## Finding the biaxial strain in the (0001) plane that gives MgCdGeSnO6 (R3) a chosen minimum direct gap

In this example we want to find the biaxial strain in the (0001) plane at which the minimum direct gap of MgCdGeSnO6 (R3) comes to 1.86 eV, within 0.02 eV. We answer this with calculations using optB88-vdW in VASP. The structures used here were not relaxed with the same method but had been relaxed beforehand with r2SCAN. Only -3, -1.5, 0, +1.5 and +3 % are available as settings for the runs, and any answer must be chosen from among them.

At +1.5 %, the starting point of the search, the result is 1.63 eV. The value is below the target. Since one run does not show the direction, we try 0 % next and get 1.76 eV. A straight line through the last two runs reaches the target at about -1.2 %. The nearest setting available is -1.5 %, and it gives 1.86 eV. The result lies within the tolerance, which means the search is finished. Reaching 1.86 eV took three runs.

The following table sums up each run discussed so far, starting with the earliest.

| strain (%) | minimum direct gap (eV) |
|---|---|
| 1.5 | 1.63 |
| 0 | 1.76 |
| -1.5 | 1.86 |